The bulk modulus is to be 141.3 GPa, within 6.0 GPa, for one of 13 crystals of space group I4/mmm. Candidates are calculated singly with PBE, using VASP.

The candidates and their mean nearest-neighbour distances, as found in earlier calculations, are given in the table.

| candidate | mean nearest-neighbour distance (Å) |
|---|---|
| K5Sr2P3 | 3.320 |
| Cs5Ca2As3 | 3.509 |
| Fe2Ni | 2.487 |
| BaAg2Se2 | 2.925 |
| Na2Li4CdCl8 | 2.679 |
| Ca2Bi | 3.277 |
| TiMo2 | 2.707 |
| TaNb2 | 2.859 |
| CoCu2 | 2.492 |
| Ca2Sb | 3.214 |
| Be12Pt | 2.159 |
| Al3Mo2 | 2.655 |
| Ca2As | 3.014 |

Among crystals of space group I4/mmm, a larger mean nearest-neighbour distance has mostly gone with a lower bulk modulus in earlier results, and we use this to choose.

The first candidate is Fe2Ni. Its bulk modulus comes out at 161.4 GPa. Too high, so Al3Mo2 is tried next, with its larger mean nearest-neighbour distance of 2.655 Å. Result: 144.6 GPa. We have found the crystal matching 141.3 GPa, after two runs.